Finding the biaxial strain in its plane that gives ZrHfSnS6 (single layer) a chosen minimum direct gap

The goal here is to find the biaxial strain in its plane at which ZrHfSnS6 (single layer) has a minimum direct gap of 1.403 eV, within 0.010 eV. We answer this with r2SCAN, using GPAW. For the structure relaxation, PBE was used, which is not the method behind the values shown here. Calculations are available at -1.2, 0, +1.2 and +2.4 % and at no other settings.

As a starting point, we take 0 %. The result is 1.493 eV. The value is above the target. With only one run, the direction is not yet known, so we try -1.2 % next, which gives 1.584 eV. The last two runs define a straight line, which crosses the target at about +1.2 %. At +1.2 %, the nearest available setting, the result is 1.401 eV. That meets the target: at +1.2 %, the value is 1.401 eV.